## Which thickness of a film with (001) faces brings Al2Ni (Immm) to the target density of states near the Fermi level?

We want the thickness of a film with (001) faces that brings the density of states near the Fermi level of Al2Ni (Immm) to 0.57 states/eV per atom, allowing 0.01 states/eV per atom either way. Calculations with PBE in FLEUR settle this. Calculations are only available at the following settings: 4, 8, 12 and 16 Å.

To begin with, we calculate at 4 Å and get 0.77 states/eV per atom. A first run at the outermost setting gave a value that was too high. The only way to go from there is toward the other end, so we tried 8 Å next and got 0.57 states/eV per atom. That falls within the tolerance, which finishes the search after two runs.